# Finding the biaxial strain in the (010) plane that gives CoNiSiGe (P2_1/m) a chosen strain normal to the plane

At which biaxial strain in the (010) plane does the strain normal to the plane of CoNiSiGe (P2_1/m) reach -1.69 %, within 0.30 %? Calculations with revPBE in SIESTA answer this. Calculations are available only at -2, -1, +1 and +2 %.

The first result, at -2 %, is 3.45 %.

+1 % comes next and gives -1.81 %. It was chosen because the value so far is too high and a crystal that is stretched in a plane usually gets thinner across it. The search therefore ends, since the result is within the tolerance.